# Si9Ge (R3m): setting the minimum direct gap by biaxial strain in the (0001) plane

Goal of this search: a minimum direct gap of 1.517 eV for Si9Ge (R3m), with a tolerance of 0.050 eV. The setting varied is biaxial strain in the (0001) plane. Calculations use LDA in Quantum ESPRESSO. We may pick from -1.5, 0, +1.5 and +3 %. No other setting can be run.

Run one is at 0 %. It yields 1.351 eV.

The result is too low. One run says nothing about direction. So +3 % is tried. The result is 0.615 eV.

This step made things worse. A run on the other side, at -1.5 %, gives 1.549 eV.

That is close enough to 1.517 eV. The search stops after three runs.